I want to find which of 15 crystals that contain ruthenium has a density of states near the Fermi level of 0.84 states/eV per atom, within 0.03 states/eV per atom. I calculate the density of states near the Fermi level for one candidate at a time with PBE in Quantum ESPRESSO. For each candidate I already have the mean atomic mass:

<table>
<tr><th>candidate</th><th>structure</th><th>mean atomic mass (u)</th></tr>
<tr><td>CoIrRu</td><td>Imm2</td><td>117.41</td></tr>
<tr><td>Ba2RuO4</td><td>I4/mmm</td><td>62.82</td></tr>
<tr><td>CoRu5Mo2</td><td>Amm2</td><td>94.52</td></tr>
<tr><td>AlRu2Mo</td><td>P4/mmm</td><td>81.27</td></tr>
<tr><td>Ta2Ni3Ru3</td><td>Pmmm</td><td>105.15</td></tr>
<tr><td>Fe2Ru</td><td>Fmmm</td><td>70.92</td></tr>
<tr><td>AlRu2BiO6</td><td>R3</td><td>53.41</td></tr>
<tr><td>AlCu2Ru</td><td>P4/mmm</td><td>63.79</td></tr>
<tr><td>TaNbRu2</td><td>P4/mmm</td><td>119.00</td></tr>
<tr><td>Ca2ZrRuO6</td><td>C2/m</td><td>36.84</td></tr>
<tr><td>YRu2ReSi2</td><td>Cmmm</td><td>88.90</td></tr>
<tr><td>LiGa2Ru</td><td>Heusler</td><td>61.86</td></tr>
<tr><td>Hf2NiRu</td><td>P4/mmm</td><td>129.19</td></tr>
<tr><td>Al4CoNiRu2</td><td>R-3m</td><td>53.46</td></tr>
<tr><td>NiRuSi4</td><td>P4/mmm</td><td>45.35</td></tr>
</table>

From what I have seen before for crystals that contain ruthenium, the mean atomic mass and the density of states near the Fermi level tend to rise together. I pick candidates on that basis.

1. For CoRu5Mo2, the first candidate, the result is 0.89 states/eV per atom.
2. The result is above the target, so I picked AlRu2Mo, with a lower mean atomic mass of 81.27 u. Result: 0.68 states/eV per atom.
3. The last two results point, along a straight line, to a mean atomic mass near 91.37 u. I ran YRu2ReSi2, whose mean atomic mass is 88.90 u, and got 0.82 states/eV per atom.

That matches 0.84 states/eV per atom within tolerance, so I have my crystal.